I tried to identify which of 14 films with (010) faces has an electron affinity matching 1.0 eV within 0.1 eV. For this I ran HSE06+D3(BJ) calculations in VASP 6.6.1, one candidate at a time. Before these calculations, I had relaxed the crystal structures with PBEsol. The table below lists the band gap of each candidate, taken from earlier calculations.

```
candidate	crystal structure	film	band gap (eV)
SrCaH4(010)	Pmc2_1	20.8 Å	3.5
Al2In3SbAs4(010)	Cm	6.4 Å	0.9
MgSnO2(010)	P2_1/m	3.5 Å	2.8
AlB3As2P2(010)	Cm	6.8 Å	1.0
Ga3InSbAs3(010)	Cm	10.4 Å	1.3
Mg4TeSe3(010)	Cm	10.8 Å	3.5
GeSnN2(010)	Ima2	11.5 Å	1.2
LaCO(010)	C2/m	4.0 Å	4.7
CdHg2Te3(010)	Imm2	13.8 Å	1.3
BiSbTe2S(010)	Cm	8.4 Å	1.0
AlH3(010)	Pnnm	11.0 Å	4.0
LiAsSe2(010)	Cc	13.5 Å	1.1
In3Sb2P(010)	Imm2	13.4 Å	1.0
MgZn3SeS3(010)	Cm	9.7 Å	3.7
```

I chose the next candidate based on earlier results for films with (010) faces, where a larger band gap usually comes with a smaller electron affinity.

1. My first calculation was for MgZn3SeS3(010), with a result of 3.0 eV.
2. To bring the result down, I went to LaCO(010), which has a larger band gap (4.7 eV). Its result was 1.1 eV.

That meets the target of 1.0 eV within the tolerance, so this is the crystal I wanted, found after two runs.